**Pb3Se2S (P-3m1): solving for the biaxial strain in the (0001) plane at a wanted minimum direct gap**

Target: minimum direct gap of Pb3Se2S (P-3m1) equal to 0.651 eV within 0.004 eV, varying biaxial strain in the (0001) plane. Method r2SCAN, code VASP. Only -1.5, -0.75, 0, +0.75 and +1.5 % can be run, and nothing in between.

A first run at 0 % yields 0.678 eV. Too high. With a single point the direction is unknown, so a second run at +0.75 %: 0.688 eV. A straight-line estimate through the last two runs gives about -2.03 %. Running the nearest setting, -1.5 %, yields 0.610 eV. The target lies between the results at -1.5 % and 0 %, so next is -0.75 %: 0.651 eV. That is close enough to 0.651 eV to be within the tolerance, so no further runs are needed.

The table below lists every run from this procedure in the order it was carried out.

```
strain (%),minimum direct gap (eV)
0,0.678
0.75,0.688
-1.5,0.610
-0.75,0.651
```